### B2AsN (P-4m2): finding the pressure that gives the wanted maximum zone-centre phonon frequency without LO shift

At which pressure does the maximum zone-centre phonon frequency without LO shift of B2AsN (P-4m2) come to 832.65 cm⁻¹, within 1.00 cm⁻¹? We run SG4 calculations in VASP 6.6.1 to find out. At present the workflow accepts just the settings 0, 2, 4 and 8 GPa.

We begin with a run at 2 GPa, which gives 839.27 cm⁻¹. We are above the target, but one result cannot show the direction. A second run at 8 GPa gives 857.06 cm⁻¹. Drawing a straight line through the last two results, we expect the target at about −0.2 GPa. The closest setting we can use is 0 GPa, which gives 832.99 cm⁻¹. That meets the tolerance, and the search for 832.65 cm⁻¹ ends here.

All runs so far appear in the following table in the order in which they were made.

| pressure (GPa) | max. phonon at Γ, no LO shift (cm⁻¹) |
|---|---|
| 2 | 839.27 |
| 8 | 857.06 |
| 0 | 832.99 |